The aim is to set the biaxial strain in the (001) plane so that Si2GeO6 (C222) reaches a volume per atom of 14.48 Å³, to within 0.01 Å³. Calculations with PET-OMAD-S in UPET 0.3.1 are used for this. Calculations can be run at -2.4, -1.6, -0.8 and 0 %, and at no other setting.

To begin, we take -2.4 %. This yields 14.38 Å³. The current value is too low. It is known that stretching a crystal usually gives it more volume. This points towards -1.6 %, which gives 14.48 Å³. The target is met, so the search finishes.